**Matching a wanted substitution energy among germanium-doped crystals**

This section looks for one among 12 germanium-doped crystals with a substitution energy of 1.410 eV, within 0.100 eV. Candidates are calculated one at a time with PBE in VASP 6.6.1.

Below, the distance to the site's neighbours of each candidate is given. All values stem from earlier calculations.

```
candidate,crystal structure,defect,mean distance to neighbours (Å)
ScInN2,P-3m1,"Ge-doped, cell of 36 atoms",2.13
InBP2,R3m,"Ge-doped, cell of 28 atoms",2.04
TaNO,P2_1/c,"Ge-doped, cell of 24 atoms",2.34
Ga4PN3,P3m1,"Ge-doped, cell of 32 atoms",2.37
GaInCu2Se4,I-4,"Ge-doped, cell of 32 atoms",2.59
GaIn2P3,P3m1,"Ge-doped, cell of 24 atoms",2.43
Si3N4,Fd-3m,"Ge-doped, cell of 28 atoms",1.87
ZrHfCu2Si4,P4mm,"Ge-doped, cell of 32 atoms",2.49
Mg4Si3SnN8,C2,"Ge-doped, cell of 32 atoms",1.90
AlW2Si3,P4mm,"Ge-doped, cell of 24 atoms",2.71
BP,I-4m2,"Ge-doped, +1.5% biaxial strain in the (001) plane, cell of 32 atoms",2.24
B6As,R-3m,"Ge-doped, cell of 28 atoms",2.12
```

Earlier results for germanium-doped crystals show that those with a larger distance to the site's neighbours mostly have a lower substitution energy. This guides the choice.

The search starts with Ge-doped AlW2Si3. It gives 0.551 eV. Since this is too low, Ge-doped GaInCu2Se4 is chosen next. Its distance to the site's neighbours, 2.59 Å, is smaller. It gives 1.313 eV. The value is close enough to 1.410 eV. This crystal is therefore the answer.